**Picking one of the crystals that contain barium by its band gap**

Question: which of 15 crystals that contain barium reaches a band gap of 1.900 eV, within 0.100 eV? Candidates are taken one by one and calculated with PBEsol in SIESTA 5.4.2. Here are the formation energies of all candidates, taken from earlier calculations.

| candidate | formation energy (eV/atom) |
|---|---|
| Ba2LuSbO6 (Fm-3m) | −2.891 |
| BaHfAl2O6 (P4/mmm) | −3.036 |
| Ba4Te3Se (Pm-3m) | −1.938 |
| BaMg2As2 (P-3m1) | −1.019 |
| Cs4Ba3Na5 (Amm2) | 0.045 |
| Ba2Si (antifluorite) | −0.366 |
| BaSrZr2O6 (Pmm2) | −3.573 |
| BaLu2Hf (P-6m2) | 0.211 |
| BaCd2P2 (P-3m1) | −0.650 |
| Ba2CaHf3O9 (Amm2) | −3.620 |
| BaSrHg10 (P6/mmm) | −0.242 |
| Ba2NbSbO6 (P4/mmm) | −2.583 |
| Ba2ZrPbO6 (I4/m) | −2.683 |
| BaPb2P2 (P-3m1) | −0.526 |
| BaPbC2S2N2Cl2 (Pm) | −0.782 |

To choose among the candidates, we use what earlier results show for crystals that contain barium: a higher formation energy mostly comes with a smaller band gap. The search begins with BaLu2Hf, whose band gap is 0.000 eV. Below the target. Next is Ba4Te3Se, with a formation energy of −1.938 eV/atom, which is lower. The calculation gives 1.948 eV. That matches the target 1.900 eV within the tolerance, and the search ends after two runs.